The target is a density of 13.35 g/cm³ for PtMo3 (Pm-3n), within 0.04 g/cm³. The setting to vary is the pressure. Each run uses LAK in VASP 6.6.1. The choice of setting is limited to 0, 5, 10 and 20 GPa.

The first run is at 0 GPa. It gives 12.47 g/cm³. The current value is too low. Physics tells us that pressure raises the density. This points to 10 GPa, which gives 12.94 g/cm³.

From the last two runs, a straight line puts the target at about 18.7 GPa. The nearest setting is 20 GPa. There we get 13.35 g/cm³. This meets the target 13.35 g/cm³. No further runs are needed.

All runs described above are listed here in order.

```json
[
  {"pressure (GPa)": 0, "density (g/cm³)": 12.47},
  {"pressure (GPa)": 10, "density (g/cm³)": 12.94},
  {"pressure (GPa)": 20, "density (g/cm³)": 13.35}
]
```